For CoSi (P2_13), we look for the biaxial strain in the (001) plane that brings the mean nearest-neighbour distance to 2.3029 Å, allowing a tolerance of 0.0004 Å. Each run is a PET-OMAD-S calculation in UPET 0.3.1. Only the following settings can be computed: -0.5, 0, +0.5 and +1 %.

The first run, at 0 %, gives 2.2981 Å. The result is too low. Physics helps with the next choice here: stretching a crystal usually moves its atoms apart. Following this, we move to +0.5 %, which gives 2.3015 Å.

We moved in the right direction but did not go far enough. The next run is at +1 %, further on, and gives 2.3027 Å. That lies close enough to the target of 2.3029 Å, and the search is complete after three runs.